Here 13 films that contain potassium are screened for a work function of 4.32 eV, with a tolerance of 0.08 eV, by calculating one candidate after the other with PBEsol in Quantum ESPRESSO.

Earlier calculations already give the mean nearest-neighbour distance for every candidate, as listed here:

\begin{tabular}{lrrr}
\hline
candidate & crystal structure & film & mean nearest-neighbour distance (Å) \\
\hline
KBaSr2(010) & – & 13 Å, K at the surface & 4.0772 \\
KLi2(001) & – & 8 Å, Li at the surface & 3.2545 \\
KNi2Se2(101) & I4/mmm & 11.1 Å & 2.4796 \\
KPtS6I(11-20) & P312 & 9.2 Å & 2.3562 \\
K2Ag2Au(100) & – & 7 Å, Ag at the surface & 2.9361 \\
KTiSe2(11-20) & R3m & 5.6 Å & 2.6600 \\
K5Sr2As3(100) & I4/mmm & 8.1 Å & 3.2359 \\
KCrS2(11-20) & R-3m & 3.6 Å & 2.4925 \\
K2Au3(100) & Immm & 4.8 Å & 2.9874 \\
Cs2K(001) & – & 8 Å, Cs at the surface & 4.9499 \\
KMo3Te3(0001) & P6\_3/m & 6.8 Å & 2.7749 \\
K2Cu2Au(100) & – & 7 Å, Cu at the surface & 2.8053 \\
KPb2(001) & – & 8 Å, Pb at the surface & 3.1951 \\
\hline
\end{tabular}

Among films that contain potassium, earlier results indicate that a larger mean nearest-neighbour distance usually goes with a smaller work function. That trend is used to guide the search.

For the first candidate, KCrS2(11-20), the calculated work function is 3.27 eV. As the result lies below the target, the search continues with KPtS6I(11-20), where the mean nearest-neighbour distance is smaller at 2.3562 Å, and obtains 5.17 eV. The result is too high, so a crystal whose mean nearest-neighbour distance is larger comes next. That is KNi2Se2(101) (2.4796 Å), which gives 4.28 eV. That matches the target of 4.32 eV, and the search ends after three runs.